Here we search for the biaxial strain in the (11-20) plane that gives MgZnO2 (P3m1) a volume per atom of 11.928 Å³, with a tolerance of 0.020 Å³, by running rigid-ion Morse calculations in LAMMPS 22 Jul 2025. Runs are available at 0, +1, +2 and +3 % and at no other settings.

The first run, at 0 %, gives 11.843 Å³. A value that is too low can be corrected with some basic physics: stretching a crystal usually gives it more volume. So we move to +1 %. This gives 11.938 Å³. This is within the tolerance of the target, so the search ends here after two runs. An interpolation between the runs puts the exact target of 11.928 Å³ at about +0.89 %.